The task is to identify, from 12 crystals that contain germanium, a crystal whose volume per atom equals 23.510 Å³ within 0.500 Å³. I proceed candidate by candidate, calculating the volume per atom with PET-MAD-S 1.6 in UPET. For each candidate the mean atomic mass is already known. It is listed in the following table.

```
candidate           mean atomic mass (u)
ScAgGe (P-62m)                        75
TaNbGeSe (P1)                        106
Sr2Al3Ge3PbH3 (R3)                    57
GeSn (F222)                           96
Si2GeSnO8 (Cmm2)                      31
Ge2SiN4 (P2_1/m)                      33
SiGePb2 (C222)                       129
MgGeSeC (Pmm2)                        47
Ru4SiGe3 (R3)                         81
AgGeF6 (P-1)                          37
Ge2BC2 (I4/mmm)                       36
CaGa2GeTe (P6_3mc)                    76
```

My choice is guided by earlier results for crystals that contain germanium, in which those with a higher mean atomic mass mostly also show a larger volume per atom. For Ge2BC2, the first candidate, I obtain 12.142 Å³. The result is below the target. Moving to a higher mean atomic mass, I took GeSn, at 96 u, which gives 23.221 Å³. With 23.221 Å³, GeSn lies within the tolerance of the target, and the search ends after two runs.